For Ge2N2O (Imm2), we ask which share of Ge replaced by Si gives a lattice parameter a of 3.0580 Å, with a tolerance of 0.0100 Å, and answer it with PBE runs in CP2K 2026.2. Runs can be performed at 0, 25, 50, 75 and 100 %, but not at any intermediate setting.

Starting at 0 %, we obtain 3.1057 Å. Starting from an extreme setting, the first result came out too high. This leaves the settings on one side only, and the next run, with 50 %, yields 3.0074 Å. A straight line through the last two runs reaches the target at about 24 %. The nearest available setting, 25 %, gives 3.0563 Å. That result meets the target of 3.0580 Å within the tolerance, and we stop after three runs.